For RbI (rock salt), the pressure giving a lattice parameter a of 6.9852 Å within 0.0200 Å is sought through PBEsol calculations in Quantum ESPRESSO. Runs are available at 0, 1, 2 and 4 GPa and at no intermediate values.

Starting from 0 GPa, the result is 7.2915 Å.
At this stage the result is too high. It is known that pressure usually shortens the lattice parameters. The search therefore moves to 2 GPa, which yields 6.9846 Å.
Since this matches the target of 6.9852 Å within the tolerance, no further runs are needed.